Which of 11 crystals of space group R3m reaches a minimum direct gap of 1.1 eV? A deviation of up to 0.1 eV is accepted. The candidates are calculated one after the other, using WC in FLEUR. Before these calculations, all structures were relaxed with PBE. The table lists the known mean atomic mass of each candidate.

```
candidate	mean atomic mass (u)
KNbO3	36.00
BaTiO3	46.64
LiNbO3	29.57
NaNbO3	32.78
In2O3	55.53
Cd4Te3Se	113.93
GaAlP2	39.66
PbTiO3	60.61
Zr2Co2SbP	75.51
Ga2CS	45.88
Al2SbP	51.67
```

Guide for the search: earlier results for crystals of space group R3m. In these, the minimum direct gap is mostly smaller where the mean atomic mass is higher.

The first candidate is PbTiO3. Its minimum direct gap comes out as 2.5 eV. Too high. The next pick is Zr2Co2SbP, whose mean atomic mass is higher, at 75.51 u. It gives 1.0 eV. This crystal matches the target of 1.1 eV. The search is complete after two runs.